## Candidate search for a specified formation energy among crystals that contain gallium

Calculations with PBE in SIESTA were run on one candidate at a time to find which of 14 crystals that contain gallium had a formation energy of −0.806 eV/atom, within 0.070 eV/atom. Values of volume per atom for each candidate, taken from earlier calculations, were as follows.

```
candidate            volume per atom (Å³)
AlGaCu2O4 (P-3m1)                   10.88
Al3Ga4As4N3 (R3m)                   18.30
GaAlN2 (P-6m2)                      10.91
Al3Ga3Bi2SbAs3 (Cm)                 28.15
CaZrGa2Pb2 (Amm2)                   25.69
LuScGaAu (F-43m)                    20.77
AlGaIn2N4 (P3m1)                    13.77
GaInP2 (Cm)                         23.96
GaAuS2 (P3m1)                       22.67
Hf4ZnAlGa5Ag (P-1)                  17.34
ScAl2GaSiO8 (Cm)                    10.25
GaAs (NiAs type)                    20.22
GaInP2 (R-3m)                       19.57
Ga2PN (P3m1)                        16.43
```

Earlier results for crystals that contain gallium showed that those with a larger volume per atom mostly had a higher formation energy. This guided the choice of candidates.

1. Starting with Al3Ga4As4N3, the result was −0.308 eV/atom.
2. Since the last result exceeded the target, AlGaIn2N4 was tried next, as its volume per atom of 13.77 Å³ was smaller. It gave −0.439 eV/atom.
3. The value was too high. The search moved to a smaller volume per atom with GaAlN2 (10.91 Å³), which gave −0.846 eV/atom.

This crystal was accepted as the one sought, which ended the search.